A wanted ionisation energy for GeS (single layer): finding the right biaxial strain in its plane

Here it is shown how the biaxial strain in its plane can be found at which the ionisation energy of GeS (single layer) equals 5.145 eV to within 0.008 eV. Each run is a calculation with PBE in GPAW. For this question, the settings at which runs can be carried out are -0.75, 0, +0.75 and +1.5 %, and no others.

The search is started at +0.75 %, where 5.123 eV is obtained. Since the value is too low and the right direction is not yet known, a second run is made at -0.75 %. This gives 4.966 eV. Going the other way, the next run is made at +1.5 %. This is done because the last step led away from the target. It gives 5.144 eV. The required accuracy has been reached, and the search is finished with three runs.